The task: among 15 crystals with the half-Heusler structure, find one with a density of 11.2 g/cm³, within 0.2 g/cm³. Each candidate is calculated in turn with r2SCAN in VASP.

We already have the mean atomic mass for all candidates:

<table>
<tr><th>candidate</th><th>mean atomic mass (u)</th></tr>
<tr><td>TaIrSn</td><td>164</td></tr>
<tr><td>InIrAs</td><td>127</td></tr>
<tr><td>TaRuP</td><td>104</td></tr>
<tr><td>LuNiP</td><td>88</td></tr>
<tr><td>ZrCoSb</td><td>91</td></tr>
<tr><td>YPtP</td><td>105</td></tr>
<tr><td>HfRuTe</td><td>136</td></tr>
<tr><td>MgCuSb</td><td>70</td></tr>
<tr><td>YNiSb</td><td>90</td></tr>
<tr><td>TiCoSb</td><td>76</td></tr>
<tr><td>CuPtSb</td><td>127</td></tr>
<tr><td>HfCoSb</td><td>120</td></tr>
<tr><td>LiGaC</td><td>30</td></tr>
<tr><td>TiInAu</td><td>120</td></tr>
<tr><td>MgAuSn</td><td>113</td></tr>
</table>

For crystals with the half-Heusler structure, earlier results help. When the mean atomic mass is higher, the density is mostly higher as well. The choice follows this trend. We start with InIrAs. The result is 10.7 g/cm³. This falls short. A higher mean atomic mass should help, so HfRuTe is tried. Its mean atomic mass is 136 u, its result 11.0 g/cm³. It meets the tolerance. This crystal is the answer, found after two runs.